Adjusting biaxial strain in the (001) plane to reach a target minimum direct gap in CaBHO3 (P2_1/c)

Using HSE06@PBE in GPAW, runs on CaBHO3 (P2_1/c) are made at several values of biaxial strain in the (001) plane until the minimum direct gap comes to 6.629 eV, within 0.009 eV. The crystal structures were relaxed beforehand with PBE. Only the settings -2, -1, 0, +1 and +2 % were available for the calculations.

A first calculation was made at 0 %. It gave 6.674 eV. The value exceeds the target, and one run alone does not indicate the direction. A second run at +2 % gave 6.583 eV. A linear estimate from the last two results places the target near +1.0 %. The run at +1 %, the closest setting available, gave 6.630 eV. The result agrees with the target of 6.629 eV within the tolerance, so no further runs are needed. The search took three runs.